The task is to find, among 16 crystals that contain indium, a crystal with a band gap of 0.475 eV, to within 0.070 eV, calculating one candidate at a time with r2SCAN+D4 in VASP.

Here is the mean nearest-neighbour distance for each candidate, taken from earlier calculations:

\begin{tabular}{lrr}
\hline
candidate & structure & mean nearest-neighbour distance (Å) \\
\hline
In2AsP & P-4m2 & 2.5780 \\
GaInS2 & P6\_3mc & 2.4290 \\
MgZn2In2O6 & R3m & 1.9992 \\
NaInCl4 & P3m1 & 2.6376 \\
NaInBr4 & P3m1 & 2.8670 \\
AlInP2 & P3m1 & 2.4071 \\
InB2PN2 & P3m1 & 1.7877 \\
In2Au & antifluorite & 2.8357 \\
Zn2GaIn3O8 & R-3m & 2.0373 \\
NaInI4 & P3m1 & 3.0951 \\
InSb2BrO4 & P4/mmm & 2.3160 \\
AgInTe2 & I-42d & 2.7873 \\
GaInCu2O4 & P2/m & 1.8959 \\
GaInTeSe & Pm & 2.5742 \\
GaInSb2 & P3m1 & 2.6992 \\
In2Se2S & P3m1 & 2.6549 \\
\hline
\end{tabular}

What guides the choice is a trend in earlier results for crystals that contain indium: where the mean nearest-neighbour distance is larger, the band gap is mostly smaller. We start with GaInSb2, and its band gap comes out as 0.000 eV. Since that is too low, GaInS2, with a smaller mean nearest-neighbour distance of 2.4290 Å, is next. Result: 1.489 eV. A straight line through the last two results puts the target at a mean nearest-neighbour distance of about 2.6130 Å. Among the candidates left, NaInCl4 comes nearest with 2.6376 Å, and it gives 0.767 eV. We're above the target, so we pick In2Se2S, whose mean nearest-neighbour distance of 2.6549 Å is larger. That gives 0.517 eV. So the search stops here, since this crystal is the one we were after, found after four runs.